# Which pressure brings Ge3SnTe2S2 (P4/mmm) to the wanted lattice parameter c

To find the pressure at which the lattice parameter c of Ge3SnTe2S2 (P4/mmm) comes to 11.3975 Å (within 0.0060 Å), I did a series of PBEsol calculations with VASP 6.6.1. Keep in mind that the calculations can only be done at 0, 0.5, 1, 1.5 and 2 GPa.

The first run, at 0 GPa, gave 11.4919 Å. With the current value too high, and given that pressure usually shortens the lattice parameters, the sensible next step was 0.5 GPa. It produced 11.4608 Å.

Drawing a straight line through the last two results puts the target near 1.52 GPa, so I went to the closest setting, 1.5 GPa, and got 11.3999 Å. With 11.3999 Å at 1.5 GPa, the target of 11.3975 Å is reached, in three runs altogether.